Among 17 single layers, we look for one with an ionisation energy of 4.501 eV ± 0.200 eV. Candidates are calculated one by one with PBE+D3(BJ) in GPAW.

From earlier calculations, the candidates have the following band gaps:

```
candidate   band gap (eV)
In2S3               1.079
W2Se3S              1.665
CrI2                0.194
Pt3SnSe6S2          0.873
PtO2                1.692
Ti2SeS3             0.401
TeI                 0.814
AlOF                5.724
TiSnF8              3.952
GeS2                1.431
P                   0.720
AsPO4               4.371
Ge2CO2              1.671
ZrHf2Se4S2          0.594
SbAsTe2Se           0.744
HfPt3Se8            0.626
SbAsTe2S            0.839
```

Guide: among single layers, earlier results link a larger band gap with a higher ionisation energy in most cases. Starting with TeI, the calculation gives 5.391 eV. The result is above the target. A smaller band gap is needed, so CrI2 (0.194 eV) comes next and gives 4.439 eV. That is the crystal we were looking for, found after two runs.